A search of crystals of two elements by mean nearest-neighbour distance

Among 11 crystals of two elements, I searched for one with a mean nearest-neighbour distance of 2.89 Å, within 0.03 Å. The calculations used PBEsol in VASP, one candidate per run. The candidates and their known mean atomic mass:

```
candidate     structure  mean atomic mass (u)
Co3W         Cu3Au type                  90.2
Mg2C       antifluorite                  20.2
Lu2Se3             R-3c                 117.4
PtB           NiAs type                 102.9
TiAl3          P6_3/mmc                  32.2
SiGe             P2_1/m                  50.4
ZrAu             P4/nmm                 144.1
La3Hg            I4/mmm                 154.3
WSn2             P6_422                 140.4
In2O              Pn-3m                  81.9
Cu2Sn            P4/nmm                  81.9
```

The choice was guided by earlier results for crystals of two elements. In those, a higher mean atomic mass mostly came with a larger mean nearest-neighbour distance.

The search began with Lu2Se3. That gives 2.75 Å. The result is below the target. I moved to a crystal with a higher mean atomic mass, WSn2 with 140.4 u. It comes out at 2.89 Å. This is the one. The search among the crystals stops here.